Tuning the longitudinal speed of sound of K2Se (antifluorite) by biaxial strain in the (001) plane

At which biaxial strain in the (001) plane does the longitudinal speed of sound of K2Se (antifluorite) come to 3.354 km/s, to within 0.009 km/s? This question is addressed through PBEsol calculations carried out in Quantum ESPRESSO. Runs are possible at 0, +1.2, +2.4 and +3.6 % and at no other settings.

The initial run was made at 0 % and produced 3.529 km/s. The first run used the setting at one end of the range, and its value came out too high. That leaves only the settings on one side, so +1.2 % is tried next. It gives 3.478 km/s. On a straight-line estimate through the last two results, the target lies at about +4.1 %. The next run was therefore made at +3.6 %, the nearest possible setting, and gave 3.355 km/s. The tolerance is met, and the search is accordingly closed.